Using PET-OMat-S+D3(BJ) in UPET, runs at several settings of the pressure are made until the change in volume per atom of SnSe2 (CdI2 type) lies within 0.40 % of −10.09 %. Calculations are available only at 2, 4, 6 and 8 GPa.

A first calculation at 2 GPa gives −6.76 %.

With the extreme setting already giving too high a value, only settings in one direction are left to test. Next is 4 GPa, with a result of −10.03 %. With this result inside the tolerance, the search is complete after two runs.